The question is at which biaxial strain in the (0001) plane the strain normal to the plane of TiSe2 (CdI2 type) reaches -0.835 %, within 0.090 %. Calculations with LDA in CP2K answer it. Each run must use one of the settings -1.5, -0.75, +0.75 and +1.5 %.

A first calculation at -1.5 % yields 1.005 %.

The value so far is too high. It is known that a crystal that is stretched in a plane usually gets thinner across it. The next setting is chosen on the side this points to. That setting is +0.75 %. It gives -0.433 %.

A straight line through the last two runs reaches the target at about +1.38 %. The nearest available setting is +1.5 %. It gives -0.832 %.

This is close enough to the target. No further runs are needed.